The question here: at what biaxial strain in the (001) plane does the volume per atom of SnSeS (Cm) reach 24.45 Å³, within 0.06 Å³? We answer it with PBE+D3(BJ) calculations in VASP. In this set of calculations, runs are possible at -2, -1, 0, +1 and +2 % and nowhere in between.

At -2 %, the first result is 23.48 Å³. So far the result is too low. We know that stretching a crystal usually gives it more volume. That points us to 0 %, and this run gives 24.12 Å³. From a linear estimate, the target should lie near +1.0 %. The closest setting available is +1 %, giving 24.43 Å³. That meets the target, so we stop after three runs.

The table below lists all the runs described above, in the order they were made.

| strain (%) | volume per atom (Å³) |
|---|---|
| -2 | 23.48 |
| 0 | 24.12 |
| 1 | 24.43 |